The ionisation energy across films with (010) faces: finding a match

Here the question is which crystal among 15 films with (010) faces reaches an ionisation energy of 5.733 eV, within 0.200 eV. We calculate the ionisation energy candidate by candidate with HSE06@PBE in GPAW 26.7.0. Before these calculations, all structures were relaxed with a different method, PBEsol.

Earlier calculations already give the band gap for each candidate, as listed in the following table.

<table>
<tr><th>candidate</th><th>crystal structure</th><th>film</th><th>band gap (eV)</th></tr>
<tr><td>RbTlTe(010)</td><td>Pnma</td><td>10.2 Å</td><td>1.83</td></tr>
<tr><td>ZrHfO4(010)</td><td>–</td><td>10 Å, O at the surface</td><td>5.23</td></tr>
<tr><td>GeTe2O6(010)</td><td>P2_1/c</td><td>6.9 Å</td><td>3.73</td></tr>
<tr><td>AlGaIn2As4(010)</td><td>Cm</td><td>6.2 Å</td><td>0.89</td></tr>
<tr><td>AgBi2S3Br(010)</td><td>P2_1/m</td><td>4.0 Å</td><td>2.38</td></tr>
<tr><td>AlGaIn2P4(010)</td><td>Cm</td><td>6.0 Å</td><td>1.78</td></tr>
<tr><td>BaSnS2(010)</td><td>P2_1/c</td><td>12.0 Å</td><td>2.41</td></tr>
<tr><td>Si2GeN4(010)</td><td>P2_1/m</td><td>6.0 Å</td><td>2.96</td></tr>
<tr><td>CaPbF4(010)</td><td>P2_1/m</td><td>5.6 Å</td><td>5.99</td></tr>
<tr><td>ZrHfS4(010)</td><td>P2_1/c</td><td>9.4 Å</td><td>1.83</td></tr>
<tr><td>YNbO4(010)</td><td>C2/c</td><td>10.9 Å</td><td>5.44</td></tr>
<tr><td>Al3SbAsP(010)</td><td>Cm</td><td>8.2 Å</td><td>1.72</td></tr>
<tr><td>Al3Ga2As3P2(010)</td><td>Cm</td><td>4.0 Å</td><td>2.62</td></tr>
<tr><td>AlGaInAs3(010)</td><td>Imm2</td><td>4.1 Å</td><td>2.06</td></tr>
<tr><td>CaHgF4(010)</td><td>Cmmm</td><td>11.1 Å</td><td>3.82</td></tr>
</table>

For films with (010) faces, earlier results suggest that a larger band gap mostly goes with a higher ionisation energy. This trend helps us decide which candidate to try next. The first candidate is Al3Ga2As3P2(010), and the calculation gives 6.047 eV. Because the value is above the target, we look for a smaller band gap and take AgBi2S3Br(010) (2.38 eV). Its result is 6.042 eV. Too high. A crystal with a smaller band gap should bring us closer, so we try RbTlTe(010) with 1.83 eV, which gives 4.127 eV. That falls short of the target, so we move to AlGaInAs3(010), which has a larger band gap of 2.06 eV. The calculation gives 5.588 eV. This crystal is therefore the one we were looking for, and the search ends here.